The target is a volume per atom of 18.214 Å³ for W2SeS3 (Cm), with a tolerance of 0.008 Å³. The strain along [010] under uniaxial stress is varied, and each setting is calculated with MACE-MPA-0+D3(BJ) in MACE. Only the values -1.5, -1, -0.5 and 0 % can be sampled in the calculations.

At −0.5 %, the first run gives 18.313 Å³.

The value so far is too high. We know that stretching a crystal usually gives it more volume. The next run therefore used −1.5 %. It gave 18.214 Å³.

This is within the tolerance of the target. The search ends here.